Among 15 crystals of space group Fm-3m, which one has an elastic constant C44 of 78.32 GPa, within 3.00 GPa? Calculations with PET-OMat-S in UPET 0.3.1 check one candidate at a time. The table below gives the volume per atom for each candidate. The values come from earlier calculations.

```
candidate,volume per atom (Å³)
FeCo6Pt,11.71
Ba2ZnTeO6,14.10
Li6VBr2Cl6,19.56
Pd7W,15.21
Ba2LuNbO6,15.13
MnZnF6,14.51
Lu2Sc6CN,20.34
Sc6Al2CN,17.80
Sr2TaGaO6,12.72
Cu7Rh,12.21
Ba2MnTeO6,14.49
KBaTa2O6,13.59
HfNiF6,16.24
Sr2CrFeSe6,24.14
CuPt7,15.17
```

We choose by volume per atom. For crystals of space group Fm-3m, a larger volume per atom has mostly gone with a lower elastic constant C44. Start with MnZnF6. The result is 20.04 GPa. The result is below the target. We pick a crystal with a smaller volume per atom. This is Cu7Rh, at 12.21 Å³. It gives 85.03 GPa. A linear estimate from the last two results gives a volume per atom of about 12.45 Å³. The closest remaining candidate is Sr2TaGaO6 (12.72 Å³). Its result is 95.27 GPa. The result for Sr2TaGaO6 moved away from the target. This goes against the rule of thumb. So the volume per atom is not all that counts. The search goes on. Since the value is above the target, we turn to Ba2ZnTeO6, with a larger volume per atom of 14.10 Å³. It returns 79.02 GPa. This crystal fits. The search stops here.